## Screening crystals that contain carbon for a target band gap

Among 11 crystals that contain carbon, the task is to find a crystal whose band gap is 2.543 eV to within 0.100 eV. The band gap is calculated with rVV10, in the unnamed plane-wave code, candidate by candidate.

Below is the mean nearest-neighbour distance of each candidate, taken from earlier calculations.

\begin{tabular}{lrr}
\hline
candidate & structure & mean nearest-neighbour distance (Å) \\
\hline
PbH9C3Cl & P2\_1/m & 1.2947 \\
H2C7O6 & P-1 & 1.2831 \\
Si2Ge2PbC & P3m1 & 2.2914 \\
SiSn4C3 & Pmm2 & 2.2386 \\
H4SeC9N2 & C2/m & 1.2670 \\
RuC3Br2O3 & C2/m & 1.5580 \\
CdH6C2 & P2\_1/c & 1.2153 \\
Te6H2C7 & P-1 & 1.5933 \\
H4CN2O & P2\_1/c & 1.1031 \\
H8Se3C16 & P2\_12\_12\_1 & 1.2686 \\
H6C8S & P2\_1 & 1.2082 \\
\hline
\end{tabular}

Earlier results for crystals that contain carbon show that those with a larger mean nearest-neighbour distance mostly have a smaller band gap, which guides the choice.

A first calculation, for Te6H2C7, gives 0.152 eV. The result falls short, so a smaller mean nearest-neighbour distance is tried: H6C8S, at 1.2082 Å, gives 2.586 eV. This crystal is the one sought, and the search ends.